We determine the biaxial strain in the (0001) plane at which In2SeS (P-6m2) has a band gap of 0.257 eV. The tolerance is 0.030 eV. Calculations use vdW-DF-C09 as implemented in SIESTA 5.4.2. Calculations are available only at -2, -1, 0 and +1 %.

We start at 0 %. This gives 0.446 eV. This value is too high. One run does not show the direction, so we try +1 %. It gives 0.273 eV. This agrees with the target within the tolerance, and the search ends.